Calculations with r2SCAN+D3(BJ) in VASP 6.6.1 search 11 crystals of space group P-31m for a band gap of 4.45 eV, within 0.04 eV. One candidate is calculated at a time. The volume per atom of every candidate is known from earlier calculations. It is listed in the following table.

\begin{tabular}{lr}
\hline
candidate & volume per atom (Å³) \\
\hline
GeSn2Se6 & 25.25 \\
CaAs2O6 & 11.40 \\
Zr2HfS6 & 22.53 \\
ZrPt2S6 & 20.92 \\
Zr2PtS6 & 21.85 \\
AlSnTe3 & 32.22 \\
ScSiTe3 & 30.51 \\
SrBi2S6 & 27.58 \\
ZrHf2S6 & 22.35 \\
GeBiTe3 & 34.08 \\
SiBiTe3 & 33.66 \\
\hline
\end{tabular}

Earlier results for crystals of space group P-31m show that those with a larger volume per atom mostly have a smaller band gap. This trend guided the choice of candidates. SiBiTe3 is calculated first. Its band gap comes out as 0.97 eV. The result is too low. The next crystal, CaAs2O6, has a smaller volume per atom of 11.40 Å³. It yields 4.47 eV. The crystal meets the condition. The search took two runs.